For Ga3In2As3N2 (Imm2), the strain along [100] under uniaxial stress is to be found at which the mean nearest-neighbour distance equals 2.3234 Å within 0.0004 Å. Runs are made with PBE in CP2K. Calculations are available only at the settings -1, -0.5, 0, +0.5 and +1 %.

Starting at 0 %, the calculation yields 2.3283 Å. Because stretching a crystal usually moves its atoms apart, a value that is too high indicates on which side the search should continue. Accordingly, -0.5 % is tried next, and 2.3259 Å is obtained. On a straight line through the last two results the target lies near -1.02 %. This is approximated by -1 %, which gives 2.3234 Å. The target of 2.3234 Å is thus reached within the tolerance, and the search ends here.